Among 12 crystals that contain tantalum, I look for one whose formation energy is -1.497 eV/atom within 0.040 eV/atom. Each candidate gets its own PET-OMAD-S calculation in UPET. For every candidate, the mean atomic mass is known in advance and given below.

| candidate | structure | mean atomic mass (u) |
|---|---|---|
| ZrTaN2 | P-6 | 75 |
| HfTa2CN2 | P3m1 | 97 |
| ZrHf2TaSi4 | Pmmm | 93 |
| Ti3TaGe2 | I4mm | 78 |
| TaNb3P4 | C2 | 73 |
| Ta2SiGe3 | C2 | 101 |
| TaNbP2 | C2 | 84 |
| ScTaPb2S6 | Fm-3m | 83 |
| Ta6CN2 | P312 | 125 |
| Li2ScTaS4 | P2/m | 46 |
| TaW3Si8 | Cmmm | 80 |
| ScTaInAs | Pmmn | 104 |

I choose the next candidate using a trend seen earlier for crystals that contain tantalum: where the mean atomic mass is higher, the formation energy is mostly higher as well. My first run is for TaW3Si8, and the result is -0.451 eV/atom. Too high, so I move to a lower mean atomic mass and pick Li2ScTaS4 (46 u). The result is -1.483 eV/atom. This crystal meets the target, and I end the search.